The share of Se replaced by Te at which In4Se3S (single layer) reaches a target band gap

The question here is which share of Se replaced by Te sets the band gap of In4Se3S (single layer) to 1.445 eV, within 0.010 eV, and we answer it with PBE calculations in VASP 6.6.1. Calculations are possible at 0, 33.3, 66.7 and 100 % and at no intermediate or further settings.

The first run, at 66.7 %, gives 1.270 eV. To find the direction from a value that is too low, we add a run at 33.3 %, which yields 1.352 eV. The last step goes the right way but not far enough, so we continue to 0 % and obtain 1.451 eV. With this value inside the tolerance, no further run is needed.